Which of 15 crystals that contain oxygen has a density of 2.16 g/cm³, within 0.30 g/cm³? We answer this one candidate at a time. Each calculation uses RPBE in SIESTA 5.4.2. For every candidate, the mean atomic mass is already known. It is listed below.

```
candidate  structure  mean atomic mass (u)
HfSnO4         P-4m2                    60
MgO            Pm-3n                    20
Hf2WMoO10         Cm                    57
Ba2ZrHfO6       I4/m                    64
YAlO3           R-3c                    33
Ti3GeO8           P3                    29
Hf2Sn3O10       R-3m                    58
Y2O3            R-3c                    45
HfTiO4         I-4m2                    48
ZrHfO4        P4/nbm                    56
ZnSeO4          Cmcm                    35
RhIrO4          Cmmm                    60
MgO         P6_3/mmc                    20
ZrHfPb2O6       P4mm                    78
HfNi2SnO6         R3                    51
```

We limit the rule to crystals that contain oxygen. For these, earlier results show that a higher mean atomic mass mostly means a higher density. The next candidate is chosen accordingly.

The first calculation is for Y2O3. It yields 4.95 g/cm³.

The value is too high. We choose Ti3GeO8, whose mean atomic mass is lower, at 29 u. It returns 2.12 g/cm³.

The result meets 2.16 g/cm³. So this crystal is the answer.